Crystals that contain carbon and the search for a wanted longitudinal speed of sound

We look among 9 crystals that contain carbon for one whose longitudinal speed of sound equals 7.0 km/s to within 0.1 km/s. Each candidate in turn receives a PBEsol calculation in the unnamed plane-wave code. The starting point is the volume per atom of each candidate, which earlier calculations supply as follows.

| candidate | structure | volume per atom (Å³) |
|---|---|---|
| HfTaVC3 | Imm2 | 10.7 |
| HfTi3CN3 | P4mm | 10.1 |
| HfNbWC3 | P3m1 | 11.1 |
| TiWC2 | Pmm2 | 10.4 |
| VWC2 | P-3m1 | 9.8 |
| Mn2FeAs6C6 | P-31m | 19.5 |
| HfTaC2 | P-3m1 | 12.2 |
| TiTaCN | P-6m2 | 10.5 |
| AlWC2 | P-6m2 | 11.4 |

The choice of the next candidate follows a trend seen in earlier results for crystals that contain carbon: a larger volume per atom mostly comes with a lower longitudinal speed of sound. We take HfTi3CN3 first and obtain a longitudinal speed of sound of 8.3 km/s. Since the result exceeds the target, the next candidate has a larger volume per atom. We take HfTaC2 (12.2 Å³) and find 6.1 km/s. Drawing a straight line through the two latest results, we expect the target at a volume per atom of roughly 11.3 Å³. AlWC2, with 11.4 Å³, lies nearest among the rest. It yields 6.7 km/s. A linear estimate from the last two results places the target near a volume per atom of 11.0 Å³. We take HfNbWC3, the closest of those left at 11.1 Å³, and obtain 7.0 km/s. This crystal matches the target 7.0 km/s and ends the search after four runs.